## TaWN2 (P3m1): determination of the thickness of a film with (11-20) faces required for a specified surface energy

The aim is to establish, by MACE-MPA-0 calculations in MACE, the thickness of a film with (11-20) faces at which the surface energy of TaWN2 (P3m1) equals 1.04 J/m² to within 0.01 J/m². The settings that can be calculated are 4.5, 6, 7.5 and 9 Å. Values in between cannot be run.

The initial run was made at 9 Å and gave 0.99 J/m².

The first result, taken at the end of the range, falls short of the target. That leaves settings on one side only, and 7.5 Å is tried next, giving 1.04 J/m².

The value falls within tolerance, which concludes the search after two runs.